The candidates are 11 crystals of two elements. The goal is a maximum instantaneous d-shell moment of 2.97 μB, within 0.10 μB. Each candidate is calculated separately with PBEsol+DMFT in w2dynamics. PBEsol was used for an earlier relaxation of the crystal structures. DMFT describes the paramagnet at 600 K. The table below gives the known maximum lasting d-shell moment of each candidate. The values are taken from earlier calculations.

| candidate | structure | max. lasting moment of a d shell (μB) |
|---|---|---|
| VCu2 | Immm | 0.57 |
| CoPb | P6/mmm | 0.29 |
| NiCu | P-6m2 | 0.33 |
| Co3Rh | Cu3Au type | 0.74 |
| MnSn2 | P4/mmm | 2.74 |
| MnZn2 | P4/mmm | 2.72 |
| NiBr3 | R-3c | 0.29 |
| FeO | I4/mmm | 3.84 |
| MnPd5 | Cmmm | 4.09 |
| CoRh | Amm2 | 0.84 |
| MnIr | P4/mmm | 1.77 |

Earlier results cover crystals of two elements. They show that a larger maximum lasting d-shell moment mostly comes with a larger maximum instantaneous d-shell moment. The workflow uses this to pick candidates.

The search starts with FeO. The result is 3.86 μB.

This result is too high. The next candidate therefore has a smaller maximum lasting d-shell moment. It is MnZn2, with a maximum lasting d-shell moment of 2.72 μB. Its result is 3.03 μB.

The sought crystal has been found. No further candidates are checked.